## Finding the biaxial strain in the (10-10) plane that gives Ga5BAs6 (P3m1) a chosen in-plane stress

Using PBEsol in GPAW, we search for the biaxial strain in the (10-10) plane at which the in-plane stress of Ga5BAs6 (P3m1) equals -4.94 GPa, give or take 0.50 GPa. Calculations are available only at -3, -1.5, +1.5 and +3 %, so the answer has to be one of these settings.

The first run, at +1.5 %, gives 2.21 GPa. With the value too high, the relevant fact is that more stretching needs more tensile stress. Accordingly the next run uses -3 %, giving -5.07 GPa. This lies within the tolerance, so -4.94 GPa counts as reached after two runs in total. Interpolation between the calculated points puts the setting for exactly -4.94 GPa at about -2.92 %.